# Which of the crystals of space group P3m1 has the wanted mean nearest-neighbour distance

The target is a mean nearest-neighbour distance of 2.4702 Å, within 0.0200 Å. The candidates are 10 crystals of space group P3m1. They are calculated one after the other with PBEsol in VASP.

The table lists the mean atomic mass of each candidate, which is already known:

\begin{tabular}{lr}
\hline
candidate & mean atomic mass (u) \\
\hline
KErZnH6 & 30.9 \\
HfTi4NbC6 & 44.6 \\
Mn3Co5 & 57.4 \\
ZnCd5SeS5 & 72.2 \\
ZrW2MoN4 & 76.4 \\
Mg3Zn5O8 & 33.0 \\
Cd2HgSe3 & 110.4 \\
TiGe3O8 & 32.8 \\
AlCoCu & 49.8 \\
Ni2RhMo & 79.1 \\
\hline
\end{tabular}

Earlier work on crystals of space group P3m1 links mean atomic mass to mean nearest-neighbour distance. A higher mean atomic mass mostly comes with a larger mean nearest-neighbour distance. The choice of candidates follows this.

We start with Cd2HgSe3, which gives 2.6428 Å.

Above target. We move to a lower mean atomic mass and calculate Ni2RhMo, at 79.1 u. This gives 2.5193 Å.

A linear estimate from the last two results points to a mean atomic mass of about 66.7 u. The closest candidate left is ZnCd5SeS5, with 72.2 u. Its result is 2.4852 Å.

Its result lies within the tolerance of the target value, 2.4702 Å. This crystal is the one sought.